We want the share of Sn replaced by Ge at which YMn6Sn6 (P6/mmm) has a net spin moment per atom of 0.904 μB. A deviation of up to 0.007 μB is acceptable. The calculations use PBE in SIESTA 5.4.2. Only the settings 0, 16.7, 66.7, 83.3 and 100 % are available for the calculations.

At 66.7 %, the calculation gives 0.963 μB. We are above the target. To find the direction, we make a second run at 16.7 %. It yields 1.018 μB. Going that way made things worse. So we go the other way, to 100 %, and obtain 0.907 μB. The value matches the target within the tolerance. The search is complete after three runs.

All runs from this exercise are collected in the following table. The order is the order of calculation.

| share replaced (%) | net moment per atom (μB) |
|---|---|
| 66.7 | 0.963 |
| 16.7 | 1.018 |
| 100 | 0.907 |